The aim of this part of the work was to locate the share of Ga replaced by Al for which the volume per atom of GaAgO2 (R-3m) equals 11.946 Å³ within a tolerance of 0.060 Å³. The calculations were carried out with SevenNet-l3i5 in SevenNet 0.13.0. Since runs are possible only at 0, 25, 50, 75 and 100 %, the answer is restricted to these values.

At 75 %, the initial run gives 11.682 Å³. As this falls short of the target and the direction of the dependence was not yet known, we made a second run at 25 % and obtained 12.248 Å³. Drawing a straight line through the last two points suggests that the target is reached at roughly 52 %. At the nearest available setting, 50 %, the calculation yields 11.961 Å³. This is close enough to the target of 11.946 Å³ to fall within the tolerance, which ended the search.

The following table reports each of these runs in turn, following the order in which they were performed.

| share replaced (%) | volume per atom (Å³) |
|---|---|
| 75 | 11.682 |
| 25 | 12.248 |
| 50 | 11.961 |